We want the density of ZnCd2S3 (I-4m2) to come to 4.496 g/cm³, within 0.020 g/cm³, and ask which biaxial strain in the (001) plane achieves this. The answer comes from Stillinger-Weber calculations in LAMMPS 22 Jul 2025. Only the settings -3, -1.5, 0, +1.5 and +3 % are open to calculation, and no values in between can be tried.

At 0 %, the starting point, the result is 4.649 g/cm³. So far the value is too high. Physics gives a clear hint here: stretching a crystal usually lowers its density. Following that hint, we move to +1.5 % and obtain 4.573 g/cm³. A straight line through the last two runs reaches the target at about +3.0 %. The nearest setting available is +3 %, which gives 4.502 g/cm³. This meets the tolerance, and no further runs are needed.